It is asked which of 11 crystals of four elements has a bulk modulus of 86.5 GPa, within 4.0 GPa. The bulk modulus is calculated with PBEsol in GPAW for one candidate at a time.

From earlier calculations, the volume per atom is known for each of the candidates. The table below gives these values.

```
candidate,structure,volume per atom (Å³)
Al3GaB2As6,P31m,19.50
TaWSi2Ge2,Cmmm,14.65
GaInSeS,Pmn2_1,22.57
K2NbBiO6,Fm-3m,13.47
Cd2HgSe2S,I-4m2,27.16
Zn2AlAgS4,I-42m,19.98
Al4Sb2AsP,I-42m,25.19
AlCd2AuTe4,I-42m,31.58
HfTiPb2O6,R3m,13.22
Al6Sb3AsP2,Cm,25.00
MgZnCd2Te4,P3m1,32.25
```

Earlier results for crystals of four elements show that those with a larger volume per atom mostly have a lower bulk modulus. This is used to guide the choice of candidates.

As the first candidate, Cd2HgSe2S is taken. Its bulk modulus comes out as 55.4 GPa.

Since the value falls short of the target, a candidate with a smaller volume per atom is chosen, namely GaInSeS (22.57 Å³). The calculation yields 36.3 GPa.

The result obtained for GaInSeS does not follow the expected trend and moves away from the target. Hence the volume per atom is not all that counts, and additional candidates are calculated. To raise the result, a crystal with a smaller volume per atom is required, and K2NbBiO6, with 13.47 Å³, is selected. It gives 149.2 GPa.

From a straight line through the two most recent results, a volume per atom of about 18.52 Å³ is expected to meet the target. The next candidate is Al3GaB2As6, whose volume per atom of 19.50 Å³ comes closest, and the result is 85.4 GPa.

Since this value lies within the tolerance, the crystal is identified as the one that was sought, four runs having been made in all.